**Which share of Se replaced by S gives the wanted band gap for Bi3SbSe6 (single layer)**

At which share of Se replaced by S does the band gap of Bi3SbSe6 (single layer) equal 0.72 eV, within 0.01 eV? Calculations with PBEsol+D3(BJ) in PySCF 2.15.1 settle it. The structures used here come from an earlier relaxation with PBEsol. Settings are fixed in advance. They are 0, 8.3, 41.7 and 100 %, and runs are possible at these only.

A first calculation at 100 % gives 0.85 eV. Run one sat at the edge of the available settings. It came out too high. The remaining candidates all lie on one side. Next is 8.3 %. Its value is 0.68 eV. The last two runs suggest, on a straight line, a setting of about 29.9 %. The nearest available one is 41.7 %. At 41.7 %, the value is 0.72 eV. That is close enough to 0.72 eV. No further runs are needed.